**Finding the share of Ga replaced by Tl at which AlGa (R-3m) has the desired volume per atom**

At what share of Ga replaced by Tl does the volume per atom of AlGa (R-3m) reach 22.9 Å³, within 0.3 Å³? This is determined by calculations with PBEsol in GPAW 26.7.0. Calculations are possible at 0, 25, 50, 75 and 100 % and at no other settings.

A first run is made at 50 %. It gives 19.9 Å³.

Too low. With one run only, the direction is unclear, and a second run at 100 % is made. It yields 22.9 Å³. The result lies within the tolerance of the target value, so the search is complete after two runs.